The question is at what pressure the lattice parameter a of Y2GaInO6 (R3) reaches 5.3970 Å, to within 0.0050 Å. It is answered by calculations with PBEsol in Quantum ESPRESSO 7.5. The set-up allows 0, 4, 8, 12 and 16 GPa only, so any answer has to come from one of these.

The first run, at 0 GPa, gives 5.4921 Å. Current result too high. Physically, pressure usually shortens the lattice parameters. That points towards 8 GPa, which returns 5.4367 Å. By a linear estimate the target sits at about 13.7 GPa, so the next run is at the nearest available setting, 12 GPa. Result: 5.4160 Å. On a straight line through the last two results, the target would lie at about 15.7 GPa. The nearest setting to hand is 16 GPa. It gives 5.3993 Å. That is near enough to 5.3970 Å. Search finished after four runs.